At which strain along [001] under uniaxial stress does the density of BaSrZrTiO6 (Pmm2) come to 5.738 g/cm³, within 0.005 g/cm³? vdW-DF-C09 calculations in SIESTA 5.4.2 were used to find out. The calculations could be set up at -1.5, -0.75, 0, +0.75 and +1.5 % and at no other settings.

Run one was done at 0 % and gave 5.712 g/cm³. The last result was too low. The next setting, -0.75 %, was chosen on the side indicated by the fact that stretching a crystal usually lowers its density. It gave 5.738 g/cm³. That value lay within the tolerance, and the search was closed.